In this protocol the band gap of 9 crystals that contain lithium is calculated one crystal after the other with HSE06@PBE in GPAW 26.7.0 until one of them reaches 3.93 eV within 0.20 eV. Before these calculations, the crystal structures had been relaxed with PBEsol.

For every candidate the mean atomic mass is known in advance, and it is given in the table below.

| candidate | mean atomic mass (u) |
|---|---|
| Li2CdGeO4 (C2/m) | 32.9 |
| Li4Ge3SnN4O4 (P1) | 30.3 |
| LiGaO2 (I4_1/amd) | 27.2 |
| Li4BrCl3 (Pm-3m) | 26.8 |
| LiAsSe2 (Cc) | 60.0 |
| Li2Te (antifluorite) | 47.2 |
| NaLiAl2S4 (C222_1) | 26.5 |
| Li5BiO (F-43m) | 37.1 |
| LiP2HO6 (R32) | 16.6 |

Among crystals that contain lithium, a higher mean atomic mass has in earlier results mostly gone together with a smaller band gap. The search uses this to decide which candidate to try. The calculation for NaLiAl2S4, the first candidate, yields 4.60 eV. The result is above the target, so we continue with Li2CdGeO4, a candidate with a higher mean atomic mass (32.9 u), and obtain 3.59 eV. By a straight line through the last two results, the target lies near a mean atomic mass of 30.7 u. Li4Ge3SnN4O4 comes closest among the rest (30.3 u) and gives 4.25 eV. In total, three runs were carried out, and the search ends without locating the wanted crystal. From the trend in the results and the guiding rule, its mean atomic mass ought to lie between 30.3 u and 32.9 u, but the remaining candidates all fall outside this window. The nearest value found belongs to Li4Ge3SnN4O4 and amounts to 4.25 eV.